RuO2 (rutile): biaxial strain in the (110) plane required for a specified mean nearest-neighbour distance

For RuO2 (rutile), the biaxial strain in the (110) plane is varied until the mean nearest-neighbour distance reaches 1.940 Å within 0.001 Å. All runs use AM05 in VASP. Calculations can be performed at -0.5, 0, +0.5 and +1 % only.

At 0 %, the first run yields 1.934 Å. It is known that stretching a crystal usually moves its atoms apart. As the value so far is too low, +1 % is the appropriate next setting. It yields 1.943 Å. The linear estimate from the last two runs is about +0.67 %. The run at +0.5 %, the closest available setting, gives 1.938 Å. Between +0.5 % and +1 % the result passes the target of 1.940 Å, but both values stay outside the tolerance and no further setting is available. The best result is 1.938 Å, at +0.5 %. A straight line through the two results reaches the target at about +0.70 %.